We want a crystal with a band gap of 1.288 eV, within 0.200 eV, from a list of 12 crystals that contain yttrium. Method: r2SCAN, program: unnamed code, one candidate per run. The table below gives the formation energy of each candidate, taken from earlier calculations.

<table>
<tr><th>candidate</th><th>formation energy (eV/atom)</th></tr>
<tr><td>LaY3Al4O12 (Im-3m)</td><td>-3.5442</td></tr>
<tr><td>Y6Al2O (Fm-3m)</td><td>-0.8893</td></tr>
<tr><td>YAl2N3 (P2_1/m)</td><td>-1.3975</td></tr>
<tr><td>Gd3YSc4O12 (Pm)</td><td>-3.8224</td></tr>
<tr><td>YScGa2O6 (R3)</td><td>-2.8798</td></tr>
<tr><td>Y5AuTe4 (I4/m)</td><td>-1.4697</td></tr>
<tr><td>LaYAl2O6 (P-3m1)</td><td>-3.4086</td></tr>
<tr><td>YScPb (I4/mmm)</td><td>-0.6506</td></tr>
<tr><td>Y3Mg3AgAu2 (Amm2)</td><td>-0.3540</td></tr>
<tr><td>YInAsN (P3m1)</td><td>-0.9246</td></tr>
<tr><td>Y2Sc3InN6 (Pm)</td><td>-1.6249</td></tr>
<tr><td>Y2AgAuSb4 (P-4m2)</td><td>-0.7252</td></tr>
</table>

In earlier results for crystals that contain yttrium, those with a higher formation energy mostly showed a smaller band gap. So we lean on the formation energy when choosing.

LaYAl2O6 goes first and gives 4.155 eV.

The last result is above the target, so the search moves to a higher formation energy. Y5AuTe4, with -1.4697 eV/atom, gives 0.000 eV.

Below target. Next is YScGa2O6, with a lower formation energy (-2.8798 eV/atom). Result: 4.249 eV.

The linear estimate points to a formation energy of about -1.8971 eV/atom. Closest among the rest is Y2Sc3InN6, with -1.6249 eV/atom. Result: 1.465 eV.

That settles it: this is the crystal we were looking for.